The task is to find the pressure at which Li2O (antifluorite) has a mean nearest-neighbour distance of 1.9288 Å, within 0.0030 Å. I use PBEsol in VASP for the calculations. Keep in mind that the calculations cover just 0, 3, 6 and 9 GPa. Values in between were not computed.

Starting at 0 GPa, I obtain 1.9856 Å. The value so far is too high. Since pressure usually brings the atoms closer together, I know which side to search on, and I try 6 GPa next. It gives 1.9444 Å.

According to a linear estimate from the last two runs, about 8.3 GPa should hit the target. The nearest available choice is 9 GPa. It yields 1.9271 Å. That is close enough to 1.9288 Å, and the search ends.